## VCr3B3C (Amm2): adjusting biaxial strain in the (001) plane to reach a prescribed volume per atom

The question addressed is which biaxial strain in the (001) plane brings the volume per atom of VCr3B3C (Amm2) to 8.09 Å³, within 0.02 Å³. Answers are obtained from MACE-MPA-0 calculations carried out in MACE. Within this study, a crystal can be evaluated at -1.6, -0.8, 0, +0.8 and +1.6 % only.

The first run, at 0 %, gives 8.18 Å³.

So far the value is too high. It is known that stretching a crystal usually gives it more volume. The search therefore moves to -0.8 %, and the result is 8.09 Å³.

With this result inside the tolerance, the search is complete after two runs.